**Looking through crystals of space group R-3m that contain nitrogen for a crystal of the right refractive index**

We want to find, among 16 crystals of space group R-3m that contain nitrogen, one with a refractive index of 1.870 (within 0.050). Each candidate is calculated in turn using PBEsol in the unnamed plane-wave code.

Here is the band gap for each candidate, taken from earlier calculations:

```
candidate    band gap (eV)
SiGe5N8              2.127
Li5NCl2              1.978
YScIn2N4             1.910
ZnCN2                1.999
Si5GeN8              2.373
MgCN2                3.669
YSc2Ga2N5            0.891
CaLiMg3B3N6          2.198
Sc2AlInN4            1.322
YSc2Al2N5            0.333
Zr3Ge3N8             1.139
Al4InN5              2.869
Sc2AlIn2N5           1.353
MgGeN2               2.381
Ge5SnN8              1.302
GaAlN2               2.318
```

Among crystals of space group R-3m that contain nitrogen, the earlier results show a trend: a larger band gap mostly comes with a lower refractive index. This tells us where to look. The first candidate is Si5GeN8, with a refractive index of 2.361. Too high, so the next choice is MgCN2, whose band gap is larger at 3.669 eV. The result is 1.849. That is within tolerance, so this crystal is the answer to the search.